At which share of O replaced by Cl does the distance to the site's neighbours of Al2Ga2SnO8 (C2/m) come to 1.978 Å, within 0.020 Å? Calculations with PET-OMat-S, carried out in UPET 0.3.1, are used to answer this. A run may be performed at each of the settings 0, 2.5, 4.17 and 6.25 %, but at no other setting.

The initial calculation at 2.5 % yields 2.427 Å. The value is too high, but the direction in which to move is not yet known. A second run is therefore made at 4.17 %, giving 2.436 Å. The result moved away from the target. The next run is therefore made at 0 %, on the other side, and gives 1.984 Å. This is within the tolerance, and the search ends here.